Locating a target band gap among crystals of space group I-42m

Among 9 crystals of space group I-42m, one with a band gap of 1.09 eV to within 0.20 eV is sought. Each candidate in turn is calculated with mBJ in VASP 6.6.1. Before these calculations, the structures were relaxed with PBEsol. The search can draw on the mean atomic mass of each candidate, already known and given in the table below.

| candidate | mean atomic mass (u) |
|---|---|
| K2GaInSe4 | 72.33 |
| SrZrAl2O6 | 32.88 |
| Rb2GaInSe4 | 83.92 |
| CdCu2SnSe4 | 84.26 |
| SrZr2PbO6 | 57.33 |
| HfTiSn2O8 | 49.31 |
| Cs2GaInSe4 | 95.78 |
| Cu2ZnSnSe4 | 78.38 |
| K3TaO8 | 35.52 |

The choice of candidates rests on earlier results for crystals of space group I-42m: in these, a higher mean atomic mass usually comes with a smaller band gap.

SrZrAl2O6 is taken first, with a result of 3.88 eV. To bring the value down, a crystal with a higher mean atomic mass is needed. Cu2ZnSnSe4, with 78.38 u, gives 0.20 eV. A straight line through the last two results suggests a mean atomic mass near 67.38 u. K2GaInSe4, at 72.33 u, is the nearest remaining candidate and yields 2.91 eV. After three runs, the search closes without a crystal of the required kind. The rule applied throughout, together with the values obtained, points to a mean atomic mass between 72.33 u and 78.38 u, yet no remaining candidate lies in that range. Of the computed crystals, Cu2ZnSnSe4 comes nearest, with 0.20 eV.